# ZnBeS2 (P3m1): reaching a set band gap by adjusting strain along [0001] under uniaxial stress

This part concerns ZnBeS2 (P3m1). Using PBEsol calculations in VASP, I search for the strain along [0001] under uniaxial stress at which its band gap is 2.905 eV, give or take 0.008 eV. For this question I am limited to the settings 0, +1, +2 and +3 %, and I cannot place runs between them.

My first calculation was at 0 %. The result is 2.953 eV.

Since the first value, taken at one end of the available settings, was too high, the remaining candidates all lie on a single side. Next comes +1 %, and it gives 2.902 eV. With that, the target of 2.905 eV is met within the tolerance, after two runs in total.